Among 16 films that contain boron, the question is which has a net spin moment per atom of 0.308 μB, within 0.030 μB. To answer it, candidates are calculated in turn with PBEsol in Quantum ESPRESSO. Earlier calculations give the density of states near the Fermi level for every candidate, as listed below.

```
candidate          crystal structure                     film  DOS within 0.2 eV of the Fermi level (states/eV per atom)
Fe3Co2Ni5B10(010)                  –   7 Å, Co at the surface                                                      0.557
Mn4BP3(100)                        –   10 Å, B at the surface                                                      0.634
Fe2MoB4(001)                    Immm                    6.3 Å                                                      0.569
Mn2Fe3Ni5B10(010)                  –   7 Å, Mn at the surface                                                      0.545
Fe3NiB2(110)                    Fmm2                    5.4 Å                                                      0.720
FeCoMoB4(001)                      –  12 Å, Fe at the surface                                                      0.351
Co3B(001)                       Pnma                    8.7 Å                                                      1.065
MnCoMoB4(001)                      –  12 Å, Mn at the surface                                                      0.426
FeNiB2(010)                     Amm2                    7.1 Å                                                      0.596
Co2B(101)                     I4/mcm                    6.4 Å                                                      1.222
FeCoB2(010)                   Pmc2_1                    7.8 Å                                                      0.764
Fe3Ni5Pd2B10(010)                  –   7 Å, Pd at the surface                                                      0.444
Fe4B3(001)                      C2/c                   11.1 Å                                                      0.652
Mn2Al3B10(11-20)                   –   8 Å, Mn at the surface                                                      0.321
Ga2Fe5B3(001)                      –   7 Å, Ga at the surface                                                      0.708
Fe3B10P2(010)                      –    8 Å, P at the surface                                                      0.388
```

Within films that contain boron, the net spin moment per atom has mostly been larger where the density of states near the Fermi level is higher, according to earlier results. This rule, limited to films that contain boron, steers the choice of candidates.

We begin with Fe3Ni5Pd2B10(010). Its net spin moment per atom comes out as 0.076 μB. That is too low, so the next candidate has a higher density of states near the Fermi level: FeNiB2(010), with 0.596 states/eV per atom. It gives 0.299 μB. This crystal meets the target of 0.308 μB, and the search stops after two runs.